Target: a shear modulus of 44 GPa, give or take 1 GPa. Candidates: 8 crystals of space group P-4m2 that contain arsenic. Method: LDA in CP2K, one crystal per run. Known formation energies of the candidates, from earlier calculations:

```
candidate   formation energy (eV/atom)
Ga2AsP                          -0.371
Al2AsP                          -0.562
ZrTiCo2As2                      -0.932
AlInAs2                         -0.344
GaAlAs2                         -0.412
In2AsP                          -0.210
In2SbAs                         -0.140
Al2SbAs                         -0.316
```

The choice is guided by earlier results for crystals of space group P-4m2 that contain arsenic, in which a higher formation energy mostly meant a lower shear modulus. The first crystal calculated is Al2AsP. Result: 46 GPa. Too high. So next a crystal with a higher formation energy: GaAlAs2, whose formation energy is -0.412 eV/atom. It gives 44 GPa. This is the crystal that was sought, with a value matching 44 GPa.